The task is to find which of 8 crystals that contain barium has a density of 5.992 g/cm³, within 0.300 g/cm³. We calculate the density for one candidate at a time with PBE in the unnamed plane-wave code. Before starting, here is the mean atomic mass of every candidate, taken as known.

```
candidate           mean atomic mass (u)
BaCd3Se4 (P4/mmm)                     99
BaTa3 (Cu3Au type)                   170
BaGaSiCl (P4/mmm)                     68
BaMgPF (P4/nmm)                       53
BaOs (CsCl type)                     164
Ba3Rh (Cu3Au type)                   129
Ba7B (Fm-3m)                         122
Ba3Sc (Cu3Au type)                   114
```

Earlier results for crystals that contain barium show that those with a higher mean atomic mass mostly have a higher density. We use this to guide the choice.

We start with BaCd3Se4, which gives 3.143 g/cm³.

That is too low, so we move to a crystal with a higher mean atomic mass: Ba3Rh, at 129 u. It gives 5.812 g/cm³.

We found it: Ba3Rh comes out at 5.812 g/cm³, within tolerance, after two runs.